Search among crystals of three elements for a target formation energy

A crystal with a formation energy of -3.29 eV/atom, within 0.10 eV/atom, is sought among 11 crystals of three elements. One candidate at a time is calculated with PBE+U in VASP. The table below gives the volume per atom of each candidate. All values come from earlier calculations.

| candidate | volume per atom (Å³) |
|---|---|
| Gd2Be2O5 (C2/c) | 10.80 |
| GdCo4P12 (Im-3) | 13.97 |
| Gd2Sn2O7 (Fd-3m) | 13.51 |
| Cr2TeO6 (P4_2/mnm) | 10.94 |
| HoVO3 (Pnma) | 11.55 |
| VAg4F7 (Cm) | 19.06 |
| Ca3FeF8 (Cmcm) | 15.35 |
| CrInO3 (Pnma) | 11.04 |
| Eu4MgPt (F-43m) | 34.68 |
| Zn2FeF6 (P4_2/mnm) | 12.40 |
| Eu3Fe4Ge4 (Immm) | 19.36 |

For crystals of three elements, earlier results link the volume per atom to the formation energy. Those with a larger volume per atom mostly have a higher formation energy. The search makes use of this trend.

Candidate 1 is Gd2Sn2O7. Its formation energy is -2.98 eV/atom.

Since the value is too high, HoVO3 is taken next for its smaller volume per atom of 11.55 Å³. The result is -3.31 eV/atom.

This value is within the tolerance. The search ends with this crystal, after two runs.